### Lattice parameter a of TiSiGe2N4O2 (P1) as a function of share of N replaced by C

Aim: to find the share of N replaced by C at which the lattice parameter a of TiSiGe2N4O2 (P1) reaches 5.1957 Å, within 0.0070 Å. Method: PBEsol calculations in VASP. The available settings are limited to 0, 8.33, 12.5 and 25 %, and each run uses one of these.

At 0 % the first result is 5.1502 Å. Since the result at the extreme setting was already too low, the search continues on the one remaining side with 12.5 %, which gives 5.2174 Å. Estimate (straight line through the last two runs): about 8.5 %. Next run at 8.33 %, nearest available. Result: 5.1955 Å. With this result inside the tolerance, the search is concluded.